Finding the share of Cl replaced by I that gives Cs2SnPbCl6 (P4/mmm) a set density

Goal: a density of 4.055 g/cm³ ± 0.040 g/cm³ for Cs2SnPbCl6 (P4/mmm), by varying the share of Cl replaced by I. Calculations: PBE, SIESTA. The search is restricted to the settings 0, 16.7, 50, 83.3 and 100 %.

A first run at 16.7 % yields 3.750 g/cm³.

Too low, but which way to go is not yet known. At 50 %: 4.035 g/cm³.

This matches 4.055 g/cm³ within the tolerance. The search ends after two runs.